Locating a given mean nearest-neighbour distance among crystals that contain tin

The question addressed was which of 8 crystals that contain tin would have a mean nearest-neighbour distance of 2.67 Å with a tolerance of 0.02 Å. Calculations with PBE+D3(BJ) in VASP 6.6.1 were performed on one candidate at a time.

For all candidates, the mean atomic mass was available beforehand. The values are listed below.

```
candidate          mean atomic mass (u)
GeSnBiSb3Te8 (Cm)                127.60
ZrSnN2Cl2 (C2/m)                  51.47
MgSn5O6 (Pmm2)                    59.49
TaSnSe4 (P-6m2)                  102.59
ZrSnTeSeS2 (P3m1)                 80.10
GeSn (Pmma)                       95.67
ReSnSe4 (P-3m1)                  103.47
Sn2TeSe3 (P3m1)                  100.32
```

Earlier work on crystals that contain tin had shown a general tendency for a higher mean atomic mass to accompany a larger mean nearest-neighbour distance, and the search followed this tendency.

1. Starting with GeSn, the calculation gave 2.61 Å.
2. To raise the result, a candidate with a higher mean atomic mass was selected, namely TaSnSe4 (102.59 u). It gave 2.68 Å.

The crystal that met the target was TaSnSe4, with 2.68 Å, found after two runs.